Searching crystals that contain zirconium for a target longitudinal speed of sound

The task is to find, among 13 crystals that contain zirconium, a crystal whose longitudinal speed of sound is 2.26 km/s within 0.20 km/s. Each candidate is calculated in turn with PBEsol, using VASP 6.6.1. Before the search, the volume per atom of each candidate is known from previous calculations, as listed below.

| candidate | volume per atom (Å³) |
|---|---|
| ZrSnS4 (I-4) | 27.9 |
| Zr2Hf3N5 (Immm) | 11.5 |
| ZrSi (rock salt) | 19.1 |
| Zr2TiSi2 (P4/mbm) | 17.3 |
| ZrS2 (I-42d) | 29.1 |
| ZrPdSi (P-62m) | 16.1 |
| Zr2PC (P-3m1) | 15.3 |
| ZrHfTiGeO8 (I-4) | 10.4 |
| ZrSiC2 (P6_3mc) | 13.2 |
| Sr2ZrTiO6 (Fm-3m) | 12.9 |
| Sc2ZrB6 (R-3m) | 9.9 |
| CsRbZrI6 (F-43m) | 42.1 |
| ZrGeO3 (cubic perovskite) | 13.7 |

The choice of candidate rests on a trend from earlier results for crystals that contain zirconium. Those with a larger volume per atom mostly show a lower longitudinal speed of sound.

1. First comes Zr2TiSi2, whose longitudinal speed of sound is 7.10 km/s.
2. The result is too high. With a larger volume per atom of 29.1 Å³, ZrS2 is next and gives 2.22 km/s.

The match is within the tolerance, so the search over crystals is complete.